### Search for the pressure that yields a specified lattice parameter c in Y2GaIn2As (Amm2)

Calculations with CHGNet 0.3.0, performed in the chgnet package, are used to find the pressure that brings the lattice parameter c of Y2GaIn2As (Amm2) to 10.72 Å within 0.03 Å. Runs are possible at 0, 0.5, 1 and 1.5 GPa only, and no other settings were considered.

The first calculation, at 0 GPa, gives 10.91 Å. Because pressure usually shortens the lattice parameters, and the current value is too high, the search was moved to 0.5 GPa. There, 10.78 Å was obtained. The target has not yet been reached in the direction taken, and the search is continued at 1.5 GPa, where 10.51 Å is obtained. The target lies between the results at 0.5 GPa and 1.5 GPa, so the next calculation is carried out at 1 GPa, giving 10.61 Å. The search was ended without a match. Although 10.72 Å lies between the results of 0.5 GPa and 1 GPa, adjacent in the set of available settings, both deviate by more than the tolerance. The nearest value, 10.78 Å, was obtained with 0.5 GPa, and interpolation places the target at about 0.68 GPa.

The calculations discussed in this section are collected below, listed in the order in which they were made.

| pressure (GPa) | c (Å) |
|---|---|
| 0 | 10.91 |
| 0.5 | 10.78 |
| 1.5 | 10.51 |
| 1 | 10.61 |